The question here is at which pressure the band gap of WSe2 (P6_3/mmc) reaches 0.642 eV, within 0.010 eV. We answer it with rev-vdW-DF2 calculations in VASP. Runs can be done at 0, 2, 4 and 6 GPa, but not at any setting in between or beyond.

At 0 GPa, the first result is 0.939 eV. The first run used the setting at one end of the range, and its value came out too high. That leaves only settings on one side, so the next run uses 2 GPa. It gives 0.810 eV. Drawing a straight line through the last two points puts the target near 4.6 GPa, so we run at 4 GPa, the closest setting available, and get 0.723 eV. A straight line through the last two runs reaches the target at about 5.9 GPa. The nearest available setting is 6 GPa, which gives 0.649 eV. This result is close enough, so no further runs are needed.